Adjusting the strain along [100] under uniaxial stress to reach a set volume per atom in Si4GeSn2C5 (Pm)

Using PET-OMat-S in UPET, we determined the strain along [100] under uniaxial stress required for the volume per atom of Si4GeSn2C5 (Pm) to equal 13.80 Å³ within 0.01 Å³. Runs are available at -1, -0.5, 0, +0.5 and +1 % and at no other settings.

We began at +0.5 %, which yielded 13.88 Å³.

The next setting, -0.5 %, was selected on physical grounds: the value so far was too high, and stretching a crystal usually gives it more volume. This run gave 13.79 Å³.

The result is within the tolerance, and no further runs were needed. In total the search took two runs.

Interpolating between the runs, exactly 13.80 Å³ would be reached at about -0.389 %.